**Finding the thickness of a film with (10-10) faces that gives LiTlGe (P6_3mc) a set density of states near the Fermi level**

Goal: a density of states near the Fermi level of 0.560 states/eV per atom ± 0.020 states/eV per atom for LiTlGe (P6_3mc), by varying the thickness of a film with (10-10) faces. Calculations: PBEsol, VASP 6.6.1. Runs are possible only at 3.9, 7.8, 11.7 and 15.6 Å.

Start at 11.7 Å, which gives 0.236 states/eV per atom. Too low, and one run shows no direction, so a second run follows at 3.9 Å: 0.546 states/eV per atom. This lies within the tolerance. Done after two runs.